We ask which of 11 crystals of four elements has an effective electron mass of 0.66 mₑ, within 0.01 mₑ. The effective electron mass is calculated with WC in FLEUR, one candidate at a time. All calculations start from crystal structures that were first relaxed with PBEsol.

The minimum direct gap of every candidate is already known from earlier calculations and is collected below.

<table>
<tr><th>candidate</th><th>structure</th><th>minimum direct gap (eV)</th></tr>
<tr><td>YSc2InN4</td><td>P2/m</td><td>0.714</td></tr>
<tr><td>CaAgTeF</td><td>P4/nmm</td><td>1.333</td></tr>
<tr><td>GaBPN</td><td>P3m1</td><td>0.442</td></tr>
<tr><td>Ga2InBiO6</td><td>P-3m1</td><td>1.673</td></tr>
<tr><td>ScInCu2O4</td><td>P-3m1</td><td>1.076</td></tr>
<tr><td>Sr2ZrHfO6</td><td>I4/m</td><td>3.899</td></tr>
<tr><td>ZnPbSeS</td><td>R3m</td><td>1.441</td></tr>
<tr><td>YAl2GaN4</td><td>P3m1</td><td>2.242</td></tr>
<tr><td>BaPb3Se2S2</td><td>R-3m</td><td>0.758</td></tr>
<tr><td>Sc4AlInN6</td><td>Cm</td><td>1.343</td></tr>
<tr><td>SrHfAl2O6</td><td>P4/mmm</td><td>2.783</td></tr>
</table>

The choice of candidates is guided by earlier results for crystals of four elements, in which a larger minimum direct gap usually came with a larger effective electron mass.

Starting with ZnPbSeS, we obtain an effective electron mass of 0.46 mₑ. Being below the target, this result leads us to SrHfAl2O6, which has a larger minimum direct gap of 2.783 eV. The calculation returns 0.55 mₑ. As the value is too low, the next candidate should have a larger minimum direct gap. For Sr2ZrHfO6, with 3.899 eV, the calculation gives 0.66 mₑ. That crystal meets the target within the tolerance, so the search concludes here, having taken three runs.